The question was which of these 9 crystals that contain lithium has a minimum optical phonon frequency of 177.0 cm⁻¹, give or take 6.0 cm⁻¹. I ran the candidates one by one with optB88-vdW in VASP.

These are the known mean atomic masses of the candidates:

| candidate | structure | mean atomic mass (u) |
|---|---|---|
| Li3Bi | Fm-3m | 57 |
| Li2O | antifluorite | 10 |
| LiCl | wurtzite | 21 |
| LiRh2As | Heusler | 72 |
| LiSnBi | half-Heusler | 112 |
| LiI | wurtzite | 67 |
| Li2TiAl | Heusler | 22 |
| Li3Sb | Fm-3m | 36 |
| Li3As | Fm-3m | 24 |

For crystals that contain lithium, earlier results show a clear trend. A higher mean atomic mass usually means a lower minimum optical phonon frequency. So I picked candidates with that in mind.

The first candidate was Li3Bi. Its minimum optical phonon frequency came out at 153.4 cm⁻¹. That is too low, so I picked a crystal with a lower mean atomic mass: Li3Sb, at 36 u. It gave 163.2 cm⁻¹. That falls short. A crystal with a lower mean atomic mass should help, so I ran Li3As, whose mean atomic mass is 24 u. It gave 176.6 cm⁻¹. That matches 177.0 cm⁻¹ within the tolerance. This is the one. It took three runs.